The aim is to find the strain along [001] under uniaxial stress at which KAuO2 (Cmcm) has a band gap of 1.458 eV, within 0.010 eV. The runs use PBE+D3 in CP2K. The crystal structures had been relaxed with PBE before these calculations. Runs can be made at -2, -1, 0, +1 and +2 % only.

At 0 %, the first result is 1.393 eV. This falls short of the target. A second run is needed to find the direction. At −2 %, the value is 1.516 eV. A linear estimate from the last two runs puts the target near −1.1 %. The closest setting is −1 %, which gives 1.459 eV. The value is within the tolerance of the target, so the search stopped.